**Setting the maximum zone-centre phonon frequency without LO shift of ZrHfN2 (P4/mmm) by adjusting the biaxial strain in the (001) plane**

Problem: find the biaxial strain in the (001) plane for which the maximum zone-centre phonon frequency without LO shift of ZrHfN2 (P4/mmm) is 547.43 cm⁻¹, within 4.00 cm⁻¹. Method: calculations with PET-MAD-S 1.6, carried out in UPET. We are restricted to runs at -3, -2, -1 and 0 %.

Starting at 0 %, we obtain 493.49 cm⁻¹.

Next comes -2 %, which gives 545.19 cm⁻¹. It is chosen because the first run, made at the extreme setting, gave a value that was too low, so only settings on the opposite side are left to try. This meets the target of 547.43 cm⁻¹ within the tolerance, and the search ends.